# Screening crystals of 5 elements by band gap

Which of 15 crystals of 5 elements has a band gap of 3.1 eV, within 0.2 eV? We calculated the band gap one candidate at a time with HSE06@PBE in GPAW. All structures were relaxed with PBEsol before these calculations.

The candidates and their known mean atomic mass are as follows.

```
candidate	structure	mean atomic mass (u)
Al2In2SbAsP2	Pm	67.78
MgCd3TeSe2S	Pm	84.89
CsRbZrI3Br3	C2	103.33
MgHgSi2S5O	P1	45.74
Y2Al4GaInN8	C2/m	36.40
Zn3Al2GaIn3O12	Cm	40.77
Cs2SnPbBr5Cl	Amm2	102.67
BaLiAgGeSe4	I-4	80.08
Cs4H4Se3SO16	P1	37.88
LiBe2BO3F2	R32	13.53
YAl2Ga2InN6	P1	40.10
YTaSiGeO8	I-4m2	41.55
Ba3TaGa3Si2O14	P321	47.06
Zn2Al2GaInO8	C2/m	35.52
HfSiGeSnO8	Cmm2	43.83
```

Since crystals of 5 elements with a higher mean atomic mass have mostly shown a smaller band gap in earlier results, the candidates are chosen with this in mind.

The search began with MgHgSi2S5O, with a result of 1.7 eV.

As this falls short of the target, we moved to Zn2Al2GaInO8, a crystal with a lower mean atomic mass (35.52 u), which gives 4.2 eV.

The last two results, taken on a straight line, call for a mean atomic mass near 40.02 u, and the best match remaining, YAl2Ga2InN6 with 40.10 u, gives 3.1 eV.

With this the target of 3.1 eV is met within the tolerance, and this crystal is the answer.